Selecting one of the elemental crystals by its longitudinal speed of sound

The task is to find, among 12 elemental crystals, one with a longitudinal speed of sound of 8.094 km/s ± 0.100 km/s. Candidates are calculated one after another with optB86b-vdW in VASP 6.6.1.

The mean nearest-neighbour distance of each candidate is known from earlier calculations and is listed in the table below.

| candidate | structure | mean nearest-neighbour distance (Å) |
|---|---|---|
| Si | I4/mmm | 2.3483 |
| W | bcc | 2.7391 |
| Ge | P6_3/mmc | 2.4911 |
| Sn | diamond | 2.8559 |
| Pt | fcc | 2.7922 |
| Cu | fcc | 2.5455 |
| Fe | bcc | 2.4282 |
| Ru | fcc | 2.6804 |
| Co | fcc | 2.4649 |
| Sn | P6_3/mmc | 2.8502 |
| Ag | fcc | 2.8913 |
| Ge | I4/mmm | 2.4870 |

Among elemental crystals, a larger mean nearest-neighbour distance has mostly gone together with a lower longitudinal speed of sound in earlier results. The search uses this as a guide. Candidate 1 is Ge (P6_3/mmc), giving 4.787 km/s. The result lies below the target, which points to a smaller mean nearest-neighbour distance. The next candidate is Si, with 2.3483 Å, and it gives 8.137 km/s. With this the search is complete. This crystal meets the target of 8.094 km/s within the tolerance.